Searching crystals of space group Cm for a target density

Which of these 15 crystals of space group Cm has a density of 8.18 g/cm³, within 0.20 g/cm³? We find out by running MACE-MPA-0 in MACE on one candidate at a time. The table gives the mean atomic mass of each candidate, which we know from the start:

```
candidate,mean atomic mass (u)
Ga3BP3N,40.86
CrMoN2,43.99
AlGaAsP,50.65
ZnCd3Se2S2,78.08
Mn2CuAuSb2,102.32
GdSc3O6,38.81
ScAlGa3InN6,40.00
Ge2Bi2S5,80.39
MgZn2HgO4,52.46
FePdB,57.69
NiRh2Te4,110.70
Ca3Ti2SnO9,31.91
In4SbAs3,100.73
Mg2ZnCd2CuO6,41.53
NbAl2SbO8,33.05
```

We lean on a trend from earlier results. In crystals of space group Cm, the ones with a higher mean atomic mass mostly show a higher density, and that tells us where to look. We begin with Ge2Bi2S5 and get 5.13 g/cm³. That lands too low. We choose NiRh2Te4, which has a higher mean atomic mass of 110.70 u, and get 8.32 g/cm³. This crystal fits 8.18 g/cm³, and the search ends here after two runs.